## Search for a target lattice parameter a among crystals of space group Fm-3m that contain oxygen

Among 10 crystals of space group Fm-3m that contain oxygen, a crystal with a lattice parameter a of 8.5510 Å, within 0.0300 Å, is sought. Candidates are calculated one after another with MACE-MPA-0+D3(BJ), using MACE 0.3.16.

The candidates are listed below together with their mean atomic mass, which is known in advance.

| candidate | mean atomic mass (u) |
|---|---|
| La2ZrZnO6 | 53.04 |
| Ba2ZrPbO6 | 66.91 |
| Sr2NbGaO6 | 43.39 |
| Sr2YFeO6 | 41.60 |
| Sr2NbInO6 | 47.90 |
| La2ZnSnO6 | 55.79 |
| Ba2YbSbO6 | 66.55 |
| SrCaTi2O6 | 31.94 |
| Sr2ZrPbO6 | 56.97 |
| Sr2NbAlO6 | 39.11 |

For crystals of space group Fm-3m that contain oxygen, the lattice parameter a is mostly larger where the mean atomic mass is higher, according to earlier results. This relation informs the selection.

The first calculation concerns Sr2YFeO6. Its lattice parameter a comes out at 8.1109 Å. To bring the result up, a candidate with a higher mean atomic mass is needed. The next calculation is for Sr2ZrPbO6, with a mean atomic mass of 56.97 u, and gives 8.4230 Å. A linear estimate through the last two points indicates a mean atomic mass of about 63.27 u for the target. The remaining candidate nearest to this is Ba2YbSbO6, at 66.55 u, which gives 8.4931 Å. The result lies below the target. Moving to a higher mean atomic mass, the next candidate is Ba2ZrPbO6 (66.91 u), which gives 8.5504 Å. This satisfies the tolerance, so the crystal is the one sought. The search required four runs in total.